The question addressed here is at which pressure the minimum optical phonon frequency of CoSe (NiAs type) comes to 103 cm⁻¹, allowing a deviation of 1 cm⁻¹. Calculations with PBEsol, run in GPAW, are used to answer it. Runs can be carried out at 0, 2, 4 and 8 GPa and at no other settings.

Starting at 0 GPa, the value obtained is 98 cm⁻¹. The search began at one end of the settings, where the result turned out too low. Only one direction was left open after that, and the following run, at 4 GPa, gave 108 cm⁻¹.

A linear estimate from the last two runs places the target near 2.0 GPa, so the next run is made at the nearest available setting, 2 GPa. It yields 103 cm⁻¹. The result falls within the tolerance around the target 103 cm⁻¹, which ended the search after three runs.